We look for a density of 5.258 g/cm³, within 0.500 g/cm³, among 15 crystals of space group R-3m. One crystal is calculated at a time. The method is PBEsol, and the program is Quantum ESPRESSO 7.5. The mean atomic masses of all candidates are known in advance. They are shown below.

```
candidate   mean atomic mass (u)
YSc2Ga2N5                  38.83
LiSbS2                     48.21
Hf4TiC5                    82.19
HgGeTe2                   132.10
Hf2V3N5                    57.98
GaAs                       72.32
CsMgCl3                    52.71
Ta7Co6                    124.63
Hf4CN3                     96.00
Co2Ni3Si10                 38.32
Al4NiPtRu2                 70.48
NiAgPt2                   139.18
CuPt                      129.31
MgS2                       29.48
Ti3Nb2N5                   39.94
```

Candidates are chosen with one trend in mind. In earlier results for crystals of space group R-3m, those with a higher mean atomic mass mostly show a higher density. The search starts with YSc2Ga2N5. The result is 5.837 g/cm³. The value is too high. The next crystal, Co2Ni3Si10, has a lower mean atomic mass of 38.32 u. The result is 5.006 g/cm³. This crystal reaches 5.258 g/cm³ within the tolerance. The search stops here.